## Target electron affinity: a search through films that contain arsenic

Of 8 films that contain arsenic, one was sought with an electron affinity of 3.701 eV, within 0.040 eV. The electron affinity was calculated candidate by candidate, using r2SCAN in GPAW 26.7.0.

The band gap of each candidate was already known from earlier calculations:

| candidate | crystal structure | film | band gap (eV) |
|---|---|---|---|
| AlInAs2(11-20) | R3m | 4.2 Å | 2.10 |
| ZnSnAsP(010) | Cc | 12.2 Å | 0.77 |
| Al2In3As3P2(010) | Cm | 6.2 Å | 0.87 |
| GaInAs2(11-20) | R3m | 4.2 Å | 1.93 |
| YAsO4(110) | I4_1/amd | 10.0 Å | 4.33 |
| Ga2SbAs(11-20) | P3m1 | 8.3 Å | 1.35 |
| AlAs(110) | zinc blende | 4.0 Å | 2.34 |
| CdSn2As2(11-20) | R-3m | 6.1 Å | 0.23 |

Previous results for films that contain arsenic had shown that the electron affinity was mostly smaller where the band gap was larger. This was used to pick candidates.

The search began with CdSn2As2(11-20). Result: 4.096 eV. Above target, so the search went to Ga2SbAs(11-20), whose band gap of 1.35 eV is larger. Result: 3.833 eV. Fitting a straight line to the last two results pointed to a band gap of about 1.91 eV. Next was GaInAs2(11-20), with 1.93 eV, the nearest available. Result: 3.515 eV. Stopped the search after three runs. The results and the search rule placed the band gap of the wanted crystal between 1.35 eV and 1.93 eV. No remaining candidate had a band gap in that range. The closest was Ga2SbAs(11-20), with 3.833 eV.